## Locating a crystal with a set density among crystals of space group P-62m

Objective: a density of 3.362 g/cm³ ± 0.200 g/cm³ among 11 crystals of space group P-62m. Method: PBE in the unnamed code, one candidate per run. The table below gives the mean atomic mass of every candidate, known in advance.

```
candidate    mean atomic mass (u)
Ti3NO2                         32
La2O3                          65
Zr2Ta3O2                      108
Bi2Te5                        151
NiCu2                          62
NiCu5                          63
ScB2N3                         18
Al5Cu                          33
Li4Cl                          13
Mg3Zr2CuSi3                    45
TiSe3                          71
```

Earlier results for crystals of space group P-62m show that those with a higher mean atomic mass mostly have a higher density. This guides the choice of candidates.

Starting with La2O3, the calculated density is 4.682 g/cm³. The value exceeds the target. Next is Mg3Zr2CuSi3, which has a lower mean atomic mass (45 u). Result: 4.169 g/cm³. A straight line through the two latest points meets the target near a mean atomic mass of 14 u, so Li4Cl (13 u) is chosen. Result: 0.765 g/cm³. A straight line through the last two results puts the target at a mean atomic mass of about 37 u. Of the remaining candidates, Al5Cu (33 u) is nearest. It gives 3.498 g/cm³. The search ends here with this crystal. Total: four runs.